Goal: a density of 4.96 g/cm³ ± 0.01 g/cm³ for Ge3SnS4 (Pmmm), by varying the pressure. Calculations: LDA, CP2K. The calculations can be run at 0, 0.5, 1 and 1.5 GPa and at no other setting.

The run at 0 GPa comes out at 4.90 g/cm³. So far the value is too low, and pressure raises the density. This points to 0.5 GPa, giving 4.93 g/cm³. The last two runs, joined by a straight line, point to about 1.00 GPa. At 1 GPa, the closest available, the result is 4.96 g/cm³. This matches 4.96 g/cm³ within the tolerance. The search ends after three runs.